# Minimum direct gap screening across crystals of space group Pm

Sought: a crystal, out of 12 crystals of space group Pm, whose minimum direct gap is within 0.1 eV of 1.5 eV. Method: G0W0@PBE. Program: VASP 6.6.1. One candidate per run. The crystal structures were relaxed beforehand with PBEsol. The following table gives the mean atomic mass, known beforehand, for every candidate.

| candidate | mean atomic mass (u) |
|---|---|
| BaTiO3 | 47 |
| YBiH2O4 | 45 |
| Si2GeSnO8 | 31 |
| Ga5InAs3P3 | 65 |
| In4SeS3 | 79 |
| MgBe3O4 | 14 |
| Ga4SeS3 | 57 |
| Al4SeS3 | 35 |
| ScAlB2N4 | 19 |
| MgScGaSnN4 | 39 |
| Na2Sb2TeSe3 | 82 |
| ScAlIn2N4 | 45 |

Trend for crystals of space group Pm from earlier results: higher mean atomic mass, mostly smaller minimum direct gap. The search follows this trend. First, Ga4SeS3 is calculated, giving 2.9 eV. Above target, so the next choice is In4SeS3, with a higher mean atomic mass of 79 u. It yields 2.0 eV. The result is too high. Na2Sb2TeSe3, with a higher mean atomic mass of 82 u, follows and gives 1.5 eV. With a deviation from 1.5 eV inside the tolerance, this crystal is the one sought.